**Finding the biaxial strain in its plane that gives AlGaIn4Te3Se3 (single layer) a chosen minimum direct gap**

For AlGaIn4Te3Se3 (single layer) I look for the biaxial strain in its plane at which the minimum direct gap comes to 1.520 eV, within 0.020 eV, using PBEsol calculations in GPAW. The runs I have available cover -1.5, -0.75, 0, +0.75 and +1.5 % and nothing in between.

I begin at 0 %, which gives 1.791 eV. The result lies above the target, and a second run is needed to find the direction. At +0.75 % it comes out at 1.649 eV. Drawing a straight line through the last two results, I expect the target near +1.43 %. I take the closest available setting, +1.5 %, and get 1.512 eV. This is close enough to the target of 1.520 eV, and the search ends after three runs.